### Finding the pressure that gives LiBS2 (R3m) the volume per atom I want

The aim is to locate the pressure for which the volume per atom of LiBS2 (R3m) comes to 14.808 Å³ within 0.080 Å³, using PBE in VASP. Runs are only possible at 0, 2, 4, 6 and 8 GPa, so the answer has to come from one of those settings.

At 0 GPa, the first result is 15.300 Å³.

Because pressure lowers the volume per atom, a result that is too high points toward 2 GPa. Running that setting gives 14.812 Å³.

This is close enough to the target of 14.808 Å³, and the search ends after two runs.